One candidate at a time, PBE calculations in GPAW are used to find which of 10 crystals that contain germanium reaches a transverse speed of sound of 2.182 km/s, to within 0.100 km/s.

For reference, the mean nearest-neighbour distance of each candidate, known from previous calculations, is tabulated here.

| candidate | mean nearest-neighbour distance (Å) |
|---|---|
| RbGeBr3 (cubic perovskite) | 3.0126 |
| ZnRhIrGe (F-43m) | 2.6344 |
| Si4GeC3 (P-43m) | 2.0089 |
| Si4GeSn (I-4m2) | 2.4379 |
| SiGeC6 (P-4m2) | 1.7116 |
| GeSnS2 (Cm) | 2.6100 |
| Be2SiGeAs4 (I-4) | 2.3069 |
| Si7Ge5 (P3m1) | 2.4048 |
| W2Si3Ge (P4mm) | 2.6161 |
| GeSn (Pmma) | 2.6330 |

Earlier results for crystals that contain germanium show that those with a larger mean nearest-neighbour distance mostly have a lower transverse speed of sound. This trend, which holds for crystals that contain germanium, was used to guide the choice.

The first candidate is Si4GeSn. Its transverse speed of sound comes out as 3.711 km/s.

This is too high, so a crystal with a larger mean nearest-neighbour distance is taken next: ZnRhIrGe, with 2.6344 Å. It gives 1.857 km/s.

By the linear estimate, the mean nearest-neighbour distance should be about 2.6000 Å. Nearest among the remaining crystals: GeSnS2, 2.6100 Å, giving 2.201 km/s.

This crystal is the one sought, and the search ends here.